We ask at which biaxial strain in the (0001) plane the mean nearest-neighbour distance of Al8C4S3O (R3m) reaches 2.0037 Å, within 0.0007 Å, and answer this with calculations using PET-OMat-S in UPET 0.3.1. Runs are available at 0, +0.5, +1 and +1.5 % and at no other settings.

The first run, at +1.5 %, gives 2.0127 Å. The value so far is too high. Since stretching a crystal usually moves its atoms apart, the search moves to +1 %, which gives 2.0083 Å. From the last two runs, a linear estimate gives about +0.48 %. The nearest setting we can use is +0.5 %, which yields 2.0039 Å. This is within the tolerance of the target value, so the search ends.